For CuO2 (Cmcm), we need the pressure at which its lattice parameter a comes to 2.887 Å within 0.004 Å. We find it with LDA runs in SIESTA. The available settings are 0, 5, 10 and 20 GPa, and runs are limited to these.

We start at 0 GPa and obtain 2.920 Å. So far the result is too high. Given that pressure usually shortens the lattice parameters, 5 GPa is the natural next step, and it gives 2.890 Å. The target of 2.887 Å is thus met within the tolerance after two runs.